**Selecting from crystals that contain indium by their effective electron mass**

Which of 13 crystals that contain indium has an effective electron mass of 0.583 mₑ, within 0.010 mₑ? We calculate the effective electron mass for one candidate at a time with r2SCAN in GPAW. Before these calculations, the structures were relaxed with a different method, PBEsol. From earlier calculations, the band gap of each candidate is already known, and the table below lists these values.

```
candidate	structure	band gap (eV)
In3AsP2	Cmc2_1	0.83
AlGa2InP4	Pm	1.65
YGa2InN4	P-42m	1.29
Ga3In2As5	C2	0.60
GaIn3P4	R3m	0.94
KInP2O7	C2	4.67
GaIn3P4	Pmm2	1.25
InHF2	P4/mmm	1.74
Al4GaIn5As6P4	Pm	1.09
In4AsP3	Cm	0.80
GaInBP3	P3m1	0.41
AlIn3As2P2	Cm	1.11
CsInO2	P6_3/mmc	2.76
```

Previous results for crystals that contain indium point to a simple trend, in which those with a larger band gap mostly also have a larger effective electron mass. The choice of candidates follows this trend.

1. We start with Ga3In2As5, which gives 0.035 mₑ.
2. The value is too low. KInP2O7 has a larger band gap, namely 4.67 eV, so it comes next, giving 0.586 mₑ.

The value agrees with the target within the tolerance, and the search is complete after two runs.